Of 9 crystals that contain magnesium, I want the one whose effective electron mass is 0.15 mₑ, within 0.01 mₑ. Calculations with SCAN in VASP are done for one candidate at a time. Structural relaxation was done beforehand with PBE. Earlier calculations already give the band gap for every candidate. These values are collected in the following table.

| candidate | band gap (eV) |
|---|---|
| Mg6ZnCdSe8 (C2/m) | 1.0 |
| Mg8ZnCdO10 (C2/m) | 3.2 |
| Ca2Mg4Bi3As (Cm) | 0.7 |
| MgGeN2 (R-3m) | 2.7 |
| MgZnAl4O8 (F-43m) | 4.9 |
| MgPb2SeS2 (Immm) | 0.8 |
| MgMnSe2 (P-3m1) | 1.2 |
| MgZnTe2 (P-4m2) | 1.9 |
| Mg2HfTiO6 (Pmm2) | 3.2 |

For crystals that contain magnesium, those whose band gap is larger have mostly had an effective electron mass that is larger as well, according to earlier results. That guides which candidate comes next. The calculation for Mg8ZnCdO10, the first candidate, gives 0.35 mₑ. Since the value is too high, a smaller band gap is needed. MgZnTe2 has 1.9 eV and gives 0.15 mₑ. The search is complete after two runs, since this crystal is the one that was looked for.